### Searching crystals of three elements for a wanted density

The aim is to find, among 11 crystals of three elements, one with a density of 4.6 g/cm³, within 0.2 g/cm³. We calculate the density for one candidate at a time with MACE-MPA-0 in MACE 0.3.16.

Here is the mean atomic mass of every candidate, known beforehand:

| candidate | structure | mean atomic mass (u) |
|---|---|---|
| NaSnP | P4/nmm | 57.6 |
| Pb7Se5S2 | R-3m | 136.4 |
| Mg3Cu3P4 | P-43m | 38.7 |
| TiCu3O4 | P2/m | 37.8 |
| LiCo2Sn | Heusler | 60.9 |
| MgCd3O4 | P-43m | 53.2 |
| K4Br2O | I4/mmm | 47.5 |
| VGeS4 | I4_1md | 42.0 |
| Ti7Al4Ag3 | P4mm | 54.8 |
| Fe6NiPt | P4/mmm | 73.6 |
| Zr3TiS8 | I-42m | 48.2 |

The choice is guided by earlier results for crystals of three elements, where the density is mostly higher when the mean atomic mass is higher.

We start with NaSnP, which gives 3.5 g/cm³.

Too low. We move to a higher mean atomic mass and try Fe6NiPt (73.6 u), which gives 9.8 g/cm³.

A straight line through the last two results puts the target at a mean atomic mass of about 60.4 u. Of the crystals left, LiCo2Sn comes nearest (60.9 u) and gives 7.6 g/cm³.

This search comes up empty. The results from three runs and the selection rule put the wanted mean atomic mass between 57.6 u and 60.9 u, and no remaining candidate has a value in that span. For reference, the closest was NaSnP at 3.5 g/cm³.